Using VASP 6.6.1 with PBEsol, the search determines the share of P replaced by As at which the transverse speed of sound of AlIn5P6 (Pmm2) equals 2.35 km/s, within a tolerance of 0.03 km/s. The available settings are 0, 33.3, 66.7, 83.3 and 100 %, and runs at any other setting are not possible.

The first run, at 33.3 %, gives 2.61 km/s. Because the result is too high and one run cannot tell which way to go, 83.3 % is tried as a second setting, giving 2.35 km/s. With this, the target of 2.35 km/s is met within the tolerance, and no further runs are needed.